## Pressure and the density of SrTiNbSnO6 (F-43m)

For SrTiNbSnO6 (F-43m), the aim is a density of 5.886 g/cm³ within 0.010 g/cm³, reached by varying the pressure. The runs use PBE in Quantum ESPRESSO. Runs can be carried out at 0, 2.5, 5 and 7.5 GPa, and at no other setting.

The search begins at 0 GPa, where the result is 5.727 g/cm³. It is known that pressure raises the density. As the result so far is too low, the search moves to 2.5 GPa, where the value is 5.809 g/cm³. By a linear estimate through the last two points, the target lies at about 4.8 GPa. The next run therefore uses 5 GPa and gives 5.887 g/cm³. This satisfies the tolerance, which concludes the search.